For Ca2FeClO3 (P4/nmm), the aim is a density of 3.64 g/cm³ within 0.01 g/cm³, reached by varying the biaxial strain in the (001) plane. The runs use r2SCAN in VASP 6.6.1. Runs can be carried out at -2, -1, 0, +1 and +2 %, and at no other setting.

The first run, at +1 %, gives 3.58 g/cm³. It is known that stretching a crystal usually lowers its density. As the result so far is too low, the search moves to 0 %, where the value is 3.61 g/cm³. The last two runs, joined by a straight line, point to roughly -1.0 %. At -1 %, the closest setting that can be used, the result is 3.64 g/cm³. This is within the tolerance, and the search ends after three runs.